**Data on SrTiAl2O6 (R32): pressure and the resulting lattice parameter c**

The lattice parameter c of SrTiAl2O6 (R32) is to be brought to 13.005 Å, within 0.010 Å, by adjusting the pressure. Each setting is calculated with PW91 using GPAW. Calculations are available only at the following settings: 0, 2.5, 5 and 7.5 GPa.

A first calculation at 0 GPa gives 13.108 Å.

The next run uses 5 GPa and gives 12.920 Å. This choice follows from the value so far being too high, since pressure usually shortens the lattice parameters.

A straight line through the last two runs reaches the target at about 2.7 GPa. The nearest available setting is 2.5 GPa, which gives 13.010 Å.

As this falls within the tolerance, the search is complete.